In (I4/mmm): the share of In replaced by Gd for a given density of states near the Fermi level

This search looks for the share of In replaced by Gd that gives In (I4/mmm) a density of states near the Fermi level of 0.54 states/eV per atom ± 0.01 states/eV per atom. The runs are made with PBEsol in the unnamed code. Runs are possible only at 0, 3.12, 6.25 and 12.5 %.

The first run, at 12.5 %, gives 0.71 states/eV per atom. At the extreme setting of the first run, the value is too high. This leaves settings on one side only. The search moves to 3.12 %. It gives 0.54 states/eV per atom. This meets the target of 0.54 states/eV per atom. The search took two runs.